Finding the pressure for a target c-axis product of resistivity and mean free path in YGa2 (P6/mmm)

The question is at which pressure the c-axis product of resistivity and mean free path of YGa2 (P6/mmm) reaches 17.82 ×10⁻¹⁶ Ω m², within 0.04 ×10⁻¹⁶ Ω m². Calculations with r2SCAN in VASP answer it. Runs can be carried out at 0, 1, 2 and 4 GPa and at no other settings.

The first run is at 0 GPa. It gives 18.65 ×10⁻¹⁶ Ω m². With the starting setting at the edge of what is available and its result above the target, the search can only proceed in one direction. It moves to 2 GPa, where the calculation returns 18.20 ×10⁻¹⁶ Ω m². Drawing a straight line through the last two results gives about 3.7 GPa for the target. The nearest setting available is 4 GPa. It yields 17.82 ×10⁻¹⁶ Ω m². That meets the target of 17.82 ×10⁻¹⁶ Ω m². No further runs are needed.